## Selection among crystals that contain nitrogen by density

The task is to find which of 12 crystals that contain nitrogen has a density of 4.240 g/cm³, within 0.300 g/cm³. The density is calculated for one candidate at a time with LDA in SIESTA.

The candidates and their known mean atomic mass are listed below.

\begin{tabular}{lrr}
\hline
candidate & structure & mean atomic mass (u) \\
\hline
Al3AsPN & P3m1 & 33 \\
YScAl2N4 & P1 & 30 \\
ScAlN2 & R-3m & 25 \\
YAl2GaN4 & Cm & 34 \\
Zr3HfN4 & P-6m2 & 64 \\
InBN2 & R3m & 38 \\
Ti2W2CN & I-4m2 & 82 \\
Ta2CN & C2/m & 97 \\
Ga3AsN2 & I-4m2 & 52 \\
Ga3SbN2 & I-4m2 & 60 \\
GaN & zinc blende & 42 \\
TaVN2 & P3m1 & 65 \\
\hline
\end{tabular}

Earlier results show that for crystals that contain nitrogen the density is mostly higher when the mean atomic mass is higher. The choice of candidates follows this trend.

The first calculation, for YScAl2N4, gives 4.815 g/cm³.

Since the value exceeds the target, the search moves to a lower mean atomic mass and takes ScAlN2 (25 u). Its result is 4.348 g/cm³.

With this result the target of 4.240 g/cm³ is met within the tolerance, and the search among the crystals ends here.